To identify which of 12 crystals of space group P3m1 that contain boron has a maximum zone-centre phonon frequency without LO shift of 515.85 cm⁻¹, within 20.00 cm⁻¹, candidates are calculated singly with r2SCAN in VASP.

For every candidate, the mean atomic mass is known in advance, as listed here.

| candidate | mean atomic mass (u) |
|---|---|
| AlBSbP | 48 |
| InBP2 | 47 |
| InBN2 | 38 |
| NbGe2B | 62 |
| AlBN2 | 16 |
| GaBP2 | 36 |
| TaSi2B | 62 |
| GaB2SbAs2 | 60 |
| TaGe2B | 84 |
| TaSn2B | 107 |
| B4Sb2AsP | 49 |
| Ga2BSbAs2 | 70 |

Earlier results for crystals of space group P3m1 that contain boron show that a higher mean atomic mass mostly comes with a lower maximum zone-centre phonon frequency without LO shift. This trend guides the choice of candidates. For AlBSbP, the first candidate, the maximum zone-centre phonon frequency without LO shift comes out as 656.67 cm⁻¹. With the result too high, the search turns to a higher mean atomic mass. TaSi2B, with 62 u, gives 506.72 cm⁻¹. The result agrees with the target of 515.85 cm⁻¹ within the tolerance. The search ends with this crystal.